Zn3AlInO6 (R3m): finding the pressure that gives a wanted change in volume per atom

We looked for the pressure at which the change in volume per atom of Zn3AlInO6 (R3m) comes to -1.71 %, allowing a tolerance of 0.20 %. Each run used PBEsol in VASP. Bear in mind that we can only look at 2.5, 5, 7.5 and 10 GPa, since those are the settings for which runs can be done here.

A first calculation at 10 GPa yields -6.08 %. The first run sat at one end of the available settings and its value came out too low. That leaves only the settings on one side, so the next run uses 5 GPa, which gives -3.22 %. A straight line through the last two runs reaches the target at about 2.4 GPa. The nearest available setting is 2.5 GPa, which gives -1.67 %. At 2.5 GPa the result is -1.67 %, close enough to -1.71 %. The search took three runs.